## Work function as the selection criterion among films that contain cadmium

Among 13 films that contain cadmium, one with a work function of 5.4 eV, within 0.1 eV, was sought. Candidates were calculated one after another with PBEsol in VASP 6.6.1. Each candidate's mean nearest-neighbour distance, as obtained in earlier calculations, is given in the following table.

```
candidate	crystal structure	film	mean nearest-neighbour distance (Å)
CdS(110)	rock salt	13.3 Å	2.6309
ScAlCdAg(110)	F-43m	9.4 Å	2.8340
CdO(110)	rock salt	11.7 Å	2.3000
Mg2InCd(110)	–	9 Å, Cd at the surface	3.1284
MgInCd(010)	–	9 Å, Cd at the surface	3.0968
MgCd3O4(010)	Amm2	4.3 Å	2.0518
Mg3Cd(111)	Cu3Au type	5.1 Å	3.1041
CdSnTe2(11-20)	R-3m	6.5 Å	2.9083
CdPdO3(010)	Cc	14.2 Å	1.9589
CdCoF4(010)	Cmmm	13.9 Å	2.0582
Li3Cd(110)	Fm-3m	4.7 Å	2.8509
In2Cd(001)	–	8 Å, In at the surface	3.1890
Cd3Fe2O5(001)	–	12 Å, Fe at the surface	2.1809
```

For films that contain cadmium, earlier results indicated that the work function was mostly smaller when the mean nearest-neighbour distance was larger. Candidates were picked on that basis. For In2Cd(001), the first candidate, the result was 4.1 eV. The result lay below the target. The next candidate, CdS(110), had a smaller mean nearest-neighbour distance (2.6309 Å) and gave 5.0 eV. From the last two points, a straight line gave about 2.3829 Å for the mean nearest-neighbour distance at the target. CdO(110), with 2.3000 Å, was nearest among those left and gave 4.9 eV. With CdO(110) the result moved away from the target, contrary to the rule of thumb. More than the mean nearest-neighbour distance was involved, so the search went on. Since the value fell short of the target, MgCd3O4(010) was chosen for its smaller mean nearest-neighbour distance of 2.0518 Å. Its result was 5.4 eV. It matched 5.4 eV within the tolerance, which identified it as the crystal looked for. The search took four runs.